Finding the biaxial strain in the (001) plane that gives Zr2TiSiO8 (I-4m2) a chosen strain normal to the plane

Using LAMMPS 22 Jul 2025 with rigid-ion Morse, we search for the biaxial strain in the (001) plane at which Zr2TiSiO8 (I-4m2) reaches a strain normal to the plane of -0.636 %, within 0.100 %. Calculations are available only at the following settings: -2, -1, +1 and +2 %.

A first run at -1 % yields 0.644 %. The value so far is too high. Since a crystal that is stretched in a plane usually gets thinner across it, the next setting should lie on the side this indicates, so we try +1 %. It gives -0.596 %. With this, the target of -0.636 % is met within the tolerance, and the search is complete.